It is to be found which of 15 crystals with the zinc-blende structure reaches a volume per atom of 34.11 Å³ to within 0.90 Å³. For this, PET-OMat-S calculations in UPET are run on one candidate at a time.

For all candidates, the mean atomic mass is known in advance. The values are given in the following table.

```
candidate	mean atomic mass (u)
AgI	117
ZrN	53
CdO	64
ZnSe	72
MgSe	52
GaN	42
GaBi	139
NdO	80
NbC	52
SiSn	73
AgCl	72
TaAs	128
InN	64
SnC	65
TlBi	207
```

Among crystals with the zinc-blende structure, a higher mean atomic mass has mostly been found together with a larger volume per atom in earlier results. The choice of the next candidate is guided by this.

1. A first calculation was made for NbC, giving 14.37 Å³.
2. To bring the result up, a candidate with a higher mean atomic mass is needed. The next calculation is for GaBi, with a mean atomic mass of 139 u, and gives 33.89 Å³.

The result matches the target, 34.11 Å³, and this crystal is accepted. The search is completed after two runs.